### Finding the biaxial strain in the (001) plane that gives BaTi2PbO6 (Pmm2) a chosen band gap

At which biaxial strain in the (001) plane does the band gap of BaTi2PbO6 (Pmm2) reach 2.097 eV, within 0.020 eV? This section answers the question with PBEsol calculations in VASP. The set of allowed settings is limited to -3, -1.5, 0, +1.5 and +3 %.

At -1.5 %, the first run gives a value of 2.025 eV.

That is too low. To find out which way to move, a second run at -3 % is needed. It gives 2.088 eV.

With this result close enough to 2.097 eV, the search ends after two runs.